Screening crystals that contain phosphorus for a target minimum direct gap

This search looks for a crystal with a minimum direct gap of 1.21 eV, within 0.06 eV, among 12 crystals that contain phosphorus. Each candidate is calculated separately with PBEsol as implemented in VASP. The volume per atom of each candidate is known from earlier calculations and is listed below.

```
candidate    structure  volume per atom (Å³)
Sr3PN            Pm-3m                25.226
Al2In5As5P2        R3m                25.848
Al4GaP5            R3m                20.399
Al2InAs2P           Cm                23.596
Ga4As2PN           I-4                18.587
Ga4Sb2AsP           Cm                24.708
Mg4PNCl2         I-4m2                16.967
ScAlP2           P-4m2                22.906
Al2BAsP2         I-4m2                17.977
Sc3Al3Ga2P8       Cmm2                22.203
In3AsP2           Pmm2                26.303
Ga4SbAsP2          I-4                22.595
```

Earlier results show that for crystals that contain phosphorus the minimum direct gap is mostly smaller when the volume per atom is larger. The choice of candidates follows this trend.

For the first candidate, Al4GaP5, the minimum direct gap comes out as 2.10 eV. With the value too high, the next choice is Sr3PN, whose volume per atom of 25.226 Å³ is larger. The calculation gives 0.38 eV. A linear estimate from the last two results puts the target near a volume per atom of 22.897 Å³. The nearest remaining candidate is ScAlP2 (22.906 Å³), which yields 1.25 eV. The value is within the tolerance of the target, so this is the crystal that was looked for, and three runs were needed.